### Adjusting biaxial strain in the (001) plane to reach a set mean nearest-neighbour distance for ZrHfSi2O8 (I-4m2)

Objective: a mean nearest-neighbour distance of 1.7396 Å ± 0.0020 Å for ZrHfSi2O8 (I-4m2), reached by adjusting the biaxial strain in the (001) plane. Method: MACE-MPA-0, run in MACE. The available settings are limited to -3, -1.5, 0, +1.5 and +3 %, and no runs are possible in between.

Starting at −3 %, the result is 1.7042 Å.

The result so far is too low, and stretching a crystal usually moves its atoms apart. On that basis the search continues with 0 %, which returns 1.7254 Å.

A straight line through the two latest points meets the target near +2.0 %, so +1.5 % is chosen. Result: 1.7358 Å.

The last step went the right way but not far enough. The next run, at +3 %, gives 1.7459 Å.

No available setting meets the target. Settings +1.5 % and +3 % are adjacent and bracket 1.7396 Å, yet both miss it by more than the tolerance. Closest result: +1.5 %, with 1.7358 Å. A straight line between the two results crosses the target near +2.1 %.